The task is to find the biaxial strain in the (001) plane at which the mean nearest-neighbour distance of Cs2Nb2I3Br3 (Amm2) reaches 2.8555 Å, within 0.0009 Å. This is answered by calculations with LDA in the unnamed code. Only the settings -1, -0.5, 0, +0.5 and +1 % are available for the runs.

The initial calculation at −0.5 % yields 2.8604 Å.

The current value is too high. It is known that stretching a crystal usually moves its atoms apart, so the search continues with −1 %, which yields 2.8557 Å. The target is thus met within the tolerance, and the search concludes after two runs.